# Search for a specific work function among films that contain magnesium

Among 12 films that contain magnesium, I looked for one with a work function of 3.29 eV (within 0.07 eV), calculating candidates one by one with PBE in GPAW.

The table below gives the mean nearest-neighbour distance of the candidates, taken from earlier calculations.

| candidate | crystal structure | film | mean nearest-neighbour distance (Å) |
|---|---|---|---|
| MgAl2(0001) | – | 7 Å, Al at the surface | 2.96 |
| SrCaMg2(11-20) | – | 7 Å, Sr at the surface | 3.33 |
| Mg6CdPd(0001) | – | 10 Å, Pd at the surface | 2.92 |
| SrMgFeO4(001) | – | 12 Å, Mg at the surface | 2.02 |
| MgZn2CdO4(010) | Amm2 | 8.0 Å | 1.86 |
| MgIn(110) | P4/mmm | 6.9 Å | 3.16 |
| Mg6SiGeSn(100) | Imm2 | 6.9 Å | 2.76 |
| Mg2AgAu(111) | – | 7 Å, Mg at the surface | 2.92 |
| MgZnAg(001) | – | 10 Å, Ag at the surface | 2.83 |
| MgZn(001) | C2/m | 18.4 Å | 2.78 |
| Li4Mg2GaAu(11-20) | R3m | 6.9 Å | 2.75 |
| MgZnCuO3(001) | – | 9 Å, Cu at the surface | 2.07 |

Earlier results for films that contain magnesium show that those with a larger mean nearest-neighbour distance mostly have a smaller work function, and this is used to guide the choice of candidates. For the first candidate, Mg6SiGeSn(100), the work function comes out as 4.09 eV. The value is too high. Moving to a larger mean nearest-neighbour distance, the next candidate was MgIn(110), with 3.16 Å, and it gave 3.85 eV. That is too high, so the next candidate should have a larger mean nearest-neighbour distance: SrCaMg2(11-20), at 3.33 Å. It gave 2.34 eV. After three runs, the search has not found a suitable crystal. The results and the guiding rule place the wanted mean nearest-neighbour distance between 3.16 Å and 3.33 Å, yet no candidate left to try lies in that interval. The nearest value came from MgIn(110), with 3.85 eV.